CdGeP2 (I-42d): share of P replaced by As required for a target mean nearest-neighbour distance

Runs with HSE06 in the unnamed plane-wave code are used to locate the share of P replaced by As at which the mean nearest-neighbour distance of CdGeP2 (I-42d) equals 2.3943 Å, within 0.0050 Å. Only the following settings are open for runs: 0, 25, 50, 75 and 100 %.

First run at 25 %: 2.4059 Å.

Too high. One run does not show which way to go, so a second run at 0 %: 2.3944 Å.

The target was 2.3943 Å, and this result is within tolerance. Done.